Which of 8 crystals of space group I-4m2 that contain oxygen has an effective hole mass of 2.29 mₑ, within 0.07 mₑ? The effective hole mass is calculated with PBEsol in the unnamed code, one candidate at a time. The band gap of each candidate is known from earlier calculations:

```json
[
  {"candidate": "La3Si2N3O4", "band gap (eV)": 1.1},
  {"candidate": "ScNbO4", "band gap (eV)": 2.1},
  {"candidate": "Cd5S4O", "band gap (eV)": 0.6},
  {"candidate": "MgZn4O5", "band gap (eV)": 1.0},
  {"candidate": "ZrHfGe2O8", "band gap (eV)": 4.2},
  {"candidate": "YTaSi2O8", "band gap (eV)": 3.5},
  {"candidate": "TaSbO4", "band gap (eV)": 0.6},
  {"candidate": "Li2ScInO4", "band gap (eV)": 3.0}
]
```

For crystals of space group I-4m2 that contain oxygen, earlier results link a larger band gap mostly to a larger effective hole mass. The search uses this to choose candidates.

Li2ScInO4 comes first and gives 0.85 mₑ. To bring the value up, ZrHfGe2O8 with a larger band gap (4.2 eV) is calculated next: 2.33 mₑ. This crystal meets the target 2.29 mₑ within the tolerance and ends the search after two runs.